### Effective electron mass as a criterion for choosing among crystals of space group P3m1 that contain chlorine

The aim is to identify, among 9 crystals of space group P3m1 that contain chlorine, a crystal with an effective electron mass within 0.02 mₑ of 0.20 mₑ. The effective electron mass is obtained with GLLB-SC in GPAW 26.7.0 for a single candidate at a time. Structural relaxation preceded these calculations and was carried out with PBE+D3(BJ). Earlier calculations provide the band gap for every candidate. These values are given in the following table.

| candidate | band gap (eV) |
|---|---|
| Cd2BrCl3 | 5.0 |
| CuBiSbCl | 0.9 |
| Mg2BrCl3 | 7.9 |
| Bi2Te2ICl | 1.8 |
| As2Te2ICl | 1.2 |
| Sb2Te2ICl | 1.1 |
| Sc2Te2ICl | 1.8 |
| Zn2BrCl3 | 5.2 |
| CaClF | 8.6 |

For crystals of space group P3m1 that contain chlorine, previous results indicate that the effective electron mass is mostly larger where the band gap is larger. The choice of the next candidate is based on this trend. Starting with CaClF, one obtains an effective electron mass of 1.25 mₑ. The value lies above the target. The search therefore turns to Sb2Te2ICl, whose band gap of 1.1 eV is smaller, and obtains 0.21 mₑ. Since this result is within the tolerance, the crystal in question is the one looked for.